## Finding a crystal with a given maximum zone-centre phonon frequency without LO shift among crystals of two elements

This search asks which of 12 crystals of two elements reaches a maximum zone-centre phonon frequency without LO shift of 213.1 cm⁻¹, within 20.0 cm⁻¹. We use WC in Quantum ESPRESSO and calculate one candidate at a time.

Earlier calculations already give the volume per atom of each candidate, as listed in the following table.

```
candidate,volume per atom (Å³)
AlCo (CsCl type),11.24
PbSe (NiAs type),28.73
ZnO (zinc blende),11.80
NiSi2 (fluorite),13.14
CsCl (rock salt),41.32
InAs (wurtzite),28.26
NbC (rock salt),11.07
AlPt (CsCl type),14.40
NaAs3 (R-3m),33.31
TaC (rock salt),11.01
AuSn (NiAs type),22.61
FeCo (CsCl type),11.04
```

To choose among the candidates, we relied on a trend seen in earlier results for crystals of two elements: a larger volume per atom mostly goes with a lower maximum zone-centre phonon frequency without LO shift. Our first choice is FeCo, with a calculated maximum zone-centre phonon frequency without LO shift of 255.1 cm⁻¹. We need to bring the value down, so the next crystal should have a larger volume per atom. We pick AlPt (14.40 Å³) and get 219.7 cm⁻¹. This crystal is therefore the one we set out to find, with 213.1 cm⁻¹ as the target, and no further candidates needed checking.